# Finding a crystal with a wanted ionisation energy among single layers

Here we look for a crystal with an ionisation energy of 7.32 eV, within 0.06 eV, among 8 single layers. One candidate at a time is calculated with r2SCAN using VASP. One detail to keep in mind is that the crystal structures were relaxed with rev-vdW-DF2 before these calculations were made.

From earlier calculations we already know the band gap of each candidate. The table lists them.

<table>
<tr><th>candidate</th><th>band gap (eV)</th></tr>
<tr><td>PbBr2</td><td>3.28</td></tr>
<tr><td>LiH2NO3</td><td>2.91</td></tr>
<tr><td>MoS2</td><td>1.86</td></tr>
<tr><td>GeSnS3</td><td>2.12</td></tr>
<tr><td>Ge2SeS</td><td>1.61</td></tr>
<tr><td>SnSb2Te4</td><td>0.83</td></tr>
<tr><td>CdSnP2S6</td><td>2.16</td></tr>
<tr><td>WS2</td><td>2.01</td></tr>
</table>

For single layers, earlier results show a common pattern: when the band gap is larger, the ionisation energy is mostly higher as well. Let's use that to pick candidates.

As a first try, Ge2SeS gives 4.80 eV. This is too low, so a crystal with a larger band gap is taken next: PbBr2, with 3.28 eV. It gives 7.34 eV. That value is close enough to the target of 7.32 eV, and this crystal is the one the search was after. It took two runs.